The target is a band gap of 6.9 eV for KF (rock salt), within 0.1 eV. The setting to vary is the pressure. Each run uses PBEsol in Quantum ESPRESSO. Only the following settings can be computed: 0, 5, 10 and 15 GPa.

The search begins at 0 GPa. This gives 6.2 eV. An extreme setting was tried first. The value there is too low. Only one direction is left open. Setting 5 GPa is run next. It yields 6.8 eV. This is within the tolerance. The search ends.